# A screen of crystals of space group R3m for a chosen band gap

Which of 11 crystals of space group R3m has a band gap of 0.869 eV, within 0.040 eV? The band gap is calculated for one candidate at a time with revPBE+D3(BJ) in Quantum ESPRESSO. The crystal structures had been relaxed with PBE before these calculations.

The table below lists the known mean atomic mass of every candidate.

```
candidate    mean atomic mass (u)
NaSbSeS                      63.9
GaAlSb2                      85.1
GaAlAs2                      61.6
In2SbP                       95.6
Mg2Zn2HgTe5                 101.8
AlGaSbAs                     73.3
GaAlP2                       39.7
Ga4SbAsP2                    67.2
Zn4CdSe4S                    72.2
NaAsSeS                      52.2
Ga4In3As7                    82.0
```

For crystals of space group R3m, earlier results indicate that the band gap is mostly smaller when the mean atomic mass is higher. The search makes use of this. For GaAlSb2, the first candidate, the band gap comes out as 0.220 eV. This is too low, so a crystal with a lower mean atomic mass comes next: NaSbSeS, whose mean atomic mass is 63.9 u. It gives 0.884 eV. The search thus ends with this crystal, which meets the target within the tolerance.